# The share of Ge replaced by Si that gives AlGaGeO5 (Pc) a chosen band gap

The task is to find a share of Ge replaced by Si for AlGaGeO5 (Pc). At that share of Ge replaced by Si, the band gap should be 3.053 eV, within 0.050 eV. Calculations with PBE in the unnamed code answer this. The settings at which a calculation may be performed are restricted to 0, 25, 50, 75 and 100 %.

The first result is 2.887 eV. It comes from the run at 0 %. The first run used a setting at one end of the range. Its result was too low. Only settings on one side remain. The next run uses 50 %. It gives 3.328 eV. A linear estimate puts the target near 19 %. The nearest setting available is 25 %. There the result is 3.084 eV. The target is 3.053 eV, and this is within the tolerance. We stop here.